The question here was which of the 15 crystals of space group P3m1 reaches a band gap of 1.492 eV to within 0.200 eV. I used PBEsol0 in VASP and calculated the candidates one after the other. Before these calculations, I had relaxed the crystal structures with PBEsol. For every candidate the mean atomic mass was known beforehand, as shown in the table.

```
candidate   mean atomic mass (u)
Cd2HgSeS2                  94.75
ScGaInN3                   45.25
MgZnSeS                    50.18
CdHgO2                     86.25
Mg2Zn2SeS3                 44.32
TiSiC2                     24.99
AlGaSbP                    62.36
ScAl2N3                    23.49
SiC                        20.05
Pb2TeSe                   155.24
Zn2Cd2SeS3                 66.34
ZnCdO2                     52.45
Al2SbAs                    62.66
LaNdO3                     66.23
LaYO3                      55.16
```

For crystals of space group P3m1, earlier results suggest that the band gap is mostly smaller when the mean atomic mass is higher. I used this rule to pick candidates.

I began the search with TiSiC2 and obtained 2.119 eV.

Because the result was too high, I looked for a higher mean atomic mass and chose Mg2Zn2SeS3 at 44.32 u. I got 3.599 eV.

Against my expectation, Mg2Zn2SeS3 moved the result away from the target. So other things besides the mean atomic mass must play a role, and I carried on. To bring the result down, I went to Cd2HgSeS2, which has a higher mean atomic mass (94.75 u). Its result was 1.510 eV.

I took this crystal as the answer, having made three runs.